The question is which thickness of a film with (010) faces brings the minimum direct gap of CsGeBr2Cl (Cm) to 2.7 eV, within 0.1 eV. Calculations with rSCAN in GPAW answer it. These calculations start from structures relaxed with r2SCAN. The set of possible settings is limited to 4, 8, 12 and 16 Å.

At 4 Å, the first result is 3.8 eV. The first setting lay at the edge of the range. The resulting value was too high. The search could only continue in one direction. It continued with 12 Å. The value there is 3.0 eV.

The last step helped but fell short. At 16 Å, further along, the result is 2.6 eV. The result lies within the tolerance. No further runs are needed.